Problem: find the strain along [001] under uniaxial stress for which the minimum direct gap of AlGa2As2P (Imm2) is 1.679 eV, within 0.010 eV. Method: calculations with r2SCAN, carried out in GPAW. Before these calculations, the structures had been relaxed with PBE. Only the settings -1.2, 0, +1.2 and +2.4 % are available for the runs, so the answer has to be one of these.

We start at 0 %. The result is 1.615 eV. The value lies below the target, but from one run we cannot tell which way to move. A run at +1.2 % gives 1.547 eV. From a straight line through the two latest points, the target should be near −1.1 %. At −1.2 %, the nearest possible setting, we get 1.675 eV. This meets the target of 1.679 eV within the tolerance, and the search ends.